**Which pressure gives CrMo3CN3 (Pm) the desired volume per atom**

Target: a volume per atom of 9.556 Å³ for CrMo3CN3 (Pm), within 0.010 Å³. Setting: pressure. Method: PET-MAD-S 1.6 in UPET 0.3.1. Calculations are available only at 0, 1.5, 3 and 6 GPa.

The search begins at 0 GPa, with a result of 9.663 Å³. Because pressure lowers the volume per atom, a result that is too high points to 1.5 GPa. That setting gives 9.610 Å³. The last two runs suggest, by a straight line, about 3.0 GPa. The closest setting we can use is 3 GPa. It yields 9.559 Å³. The result lies within the tolerance. The search ends after three runs.